**Determination of the biaxial strain in the (100) plane that gave Mo4Te3SeS4 (Cm) the wanted strain normal to the plane**

Calculations with PBE+D3(BJ) in VASP 6.6.1 were run to find the biaxial strain in the (100) plane that brought the strain normal to the plane of Mo4Te3SeS4 (Cm) to -0.69 % within 0.07 %. Only the settings -1.6, -0.8, +0.8 and +1.6 % were available for runs.

The first run, at -0.8 %, gave 0.34 %. The last result was too high. The next setting, +1.6 %, was chosen on the side indicated by the fact that a crystal that is stretched in a plane usually gets thinner across it. It gave -0.67 %. The tolerance was met, and the search ended here.